The question is which biaxial strain in the (0001) plane gives MgZn2CdS4 (P3m1) a volume per atom of 22.236 Å³, with a tolerance of 0.030 Å³. Runs with CHGNet 0.3.0 in the chgnet package settle it. We can run the calculation only at -1.5, -0.75, 0, +0.75 and +1.5 %.

We start the search at 0 %, which gives 22.372 Å³.

The value so far is too high. Since stretching a crystal usually gives it more volume, the next run moves to −0.75 %, which gives 22.226 Å³.

Here the result reaches the target of 22.236 Å³ within the tolerance, and the search ends.